Task: find the biaxial strain in the (0001) plane at which the minimum direct gap of W2Te3Se (P3m1) reaches 0.71 eV, within 0.02 eV. Calculations with MS2 in GPAW answer this. Geometries were taken from rVV10 relaxations done before these calculations. The available settings are 0, +1.2, +2.4 and +3.6 %, and nothing in between can be run.

Starting at 0 % yields 0.77 eV. Already at an end of the range, the first run gave a value that is too high. That leaves settings on one side only. Next is +2.4 %, which gives 0.57 eV. By a linear estimate, the target lies near +0.7 %. The next run uses the nearest setting, +1.2 %, and returns 0.66 eV. Between 0 % and +1.2 %, two neighbouring settings, the result passes 0.71 eV. Neither is close enough. +1.2 % is nearest, with 0.66 eV. By a straight line, the target would be reached at about +0.7 %.